The question is at which pressure the mean nearest-neighbour distance of MgH2 (rutile) reaches 1.8403 Å, within 0.0080 Å. Calculations with PBE in GPAW answer it. Each run must use one of the settings 0, 4, 8 and 16 GPa.

The search starts at 0 GPa. The value there is 1.9388 Å.

It is known that pressure usually brings the atoms closer together. The value reached so far is too high. The next run therefore uses 4 GPa. Its result is 1.8837 Å.

A straight line through the last two runs reaches the target at about 7.2 GPa. The nearest available setting is 8 GPa. It gives 1.8423 Å.

This value counts as a match for the target of 1.8403 Å. The search ends here.